**Mean nearest-neighbour distance of CsPbCl3 (cubic perovskite) as a function of share of Cl replaced by I**

Calculations with PBE in Quantum ESPRESSO 7.5 were used to determine the share of Cl replaced by I at which the mean nearest-neighbour distance of CsPbCl3 (cubic perovskite) reaches 3.40 Å, within 0.03 Å. No settings other than 0, 33.3, 66.7 and 100 % were considered in the calculations.

The first run, at 0 %, gives 3.11 Å. A value that was too low was obtained in the first run, which used one of the two extreme settings. The remaining candidates all lay on one side, and 33.3 % was taken next. The result was 3.18 Å. The direction of the last step was correct, but the step was too small. A run at 100 %, further in the same direction, gives 3.46 Å. With the target between the values at 33.3 % and 100 %, 66.7 % is chosen next, giving 3.29 Å. Between the neighbouring settings 66.7 % and 100 % the result passes through the target 3.40 Å, but neither setting gives a value within the tolerance. A straight line through the two results meets the target at about 88 %. The closer setting is 100 %, with 3.46 Å.